# Among crystals of four elements, a crystal with the right effective electron mass

The task is to pick out, among 8 crystals of four elements, one with an effective electron mass of 0.24 mₑ, within 0.01 mₑ. Each candidate is calculated in turn with LAK in VASP 6.6.1. These calculations started from structures already relaxed with PBE.

Each candidate's minimum direct gap has been calculated before, and those values are collected below.

```
candidate   structure  minimum direct gap (eV)
Mg2ZrGeO6          R3                      4.7
CsPH2O4        P2_1/m                      5.5
ScBBi2O6           R3                      4.0
Mg2SiGeO6          R3                      5.6
HfAl2PbO6      P4/mmm                      3.5
Mg3Cd5SeS7        R3m                      2.1
K2CdSiSe4         I-4                      2.7
HfSnPb2O6      P4/mmm                      3.2
```

Earlier results for crystals of four elements offer a useful guide: among them, a larger minimum direct gap mostly goes with a larger effective electron mass. That pattern shapes the choice of which candidate to try. The search starts with HfAl2PbO6, which gives 0.58 mₑ. That is too high, so the next candidate should have a smaller minimum direct gap: K2CdSiSe4, with 2.7 eV. It gives 0.30 mₑ. On a linear estimate from the last two results, the target lies at a minimum direct gap near 2.5 eV. Mg3Cd5SeS7, with 2.1 eV, is the closest of the remaining crystals and gives 0.24 mₑ. With that, the target of 0.24 mₑ is met within the tolerance, and the search has found its crystal after three runs.